Which biaxial strain in the (0001) plane gives Sb (R-3m) a minimum optical phonon frequency of 111.71 cm⁻¹ within 0.80 cm⁻¹? Runs with PET-OMat-S in UPET answer this. Calculations can be run at 0, +1.2, +2.4 and +3.6 % and at no other settings.

Starting at 0 %, the result is 116.48 cm⁻¹. The first run used the extreme setting, and its value was too high, so only settings on one side remain. Next is +2.4 %, giving 106.59 cm⁻¹. A straight line through the last two runs reaches the target at about +1.2 %. The nearest available setting, +1.2 %, gives 111.94 cm⁻¹. The search is complete after three runs, as this result lies within tolerance.